Selection among crystals that contain cobalt by longitudinal speed of sound

Candidates: 12 crystals that contain cobalt. The longitudinal speed of sound of each is calculated in turn with MACE-MPA-0 in MACE until one reaches 5.805 km/s within 0.060 km/s.

The candidates and their known mean atomic mass values are as follows.

```
candidate     structure  mean atomic mass (u)
Co2PtRuSi8         P2/m                  53.2
TiCo3Pt3Mo        P-4m2                 113.2
InCoCu             P3m1                  79.1
Co5Ru3             P3m1                  74.7
CoCu5              C2/m                  62.8
NbCo6W            P-6m2                  78.8
ZnFe2Co4Si       P4/mmm                  55.1
Al7Co2Ni2Cu4       P3m1                  45.2
Mn2GaCo4Sn         R-3m                  66.8
Al4CoNi3Si4      P2_1/m                  37.9
TaCo2Mo            Cmmm                  98.7
MnCoNi9Pt          P4mm                  69.8
```

Among crystals that contain cobalt, mean atomic mass and longitudinal speed of sound mostly move in opposite directions in earlier results: a higher mean atomic mass goes with a lower longitudinal speed of sound. The search uses this. The search starts with TiCo3Pt3Mo, which gives 5.384 km/s. The last value is too low. Moving to a lower mean atomic mass, the next candidate is TaCo2Mo, with 98.7 u. It gives 5.281 km/s. The value for TaCo2Mo is further from the target than before, which the rule of thumb does not predict. Other factors besides the mean atomic mass apply, and the search proceeds. To raise the value, a crystal with a lower mean atomic mass is taken: InCoCu, at 79.1 u. Its result is 4.116 km/s. Contrary to expectation, the result for InCoCu moved away from the target. This shows that the mean atomic mass does not account for everything. The search continues from here. To raise the value, a crystal with a lower mean atomic mass is taken: Al4CoNi3Si4, at 37.9 u. Its result is 6.693 km/s. By a linear estimate from the last two results, the target lies at a mean atomic mass near 52.1 u. Co2PtRuSi8, at 53.2 u, is the closest remaining candidate and gives 5.816 km/s. This crystal is the one sought. The search is complete.